### Tuning CoSi2 (fluorite) to a wanted maximum zone-centre phonon frequency without LO shift by varying the pressure

At what pressure does CoSi2 (fluorite) reach a maximum zone-centre phonon frequency without LO shift of 336.59 cm⁻¹, to within 2.00 cm⁻¹? Calculations with PBE in the unnamed plane-wave code can settle this. The settings available are 0, 3, 6 and 12 GPa. No other values can be run.

At 0 GPa the result is 329.94 cm⁻¹. Too low on the first try, and that try was already at one end of the range. So the remaining candidates all lie on one side, and the next run uses 3 GPa, giving 340.70 cm⁻¹. Between 0 GPa and 3 GPa the result passes through 336.59 cm⁻¹, yet both land outside the tolerance. There is no setting in between to try. Of the two, 3 GPa comes closer, giving 340.70 cm⁻¹. Interpolating linearly, the target would be reached at roughly 1.9 GPa.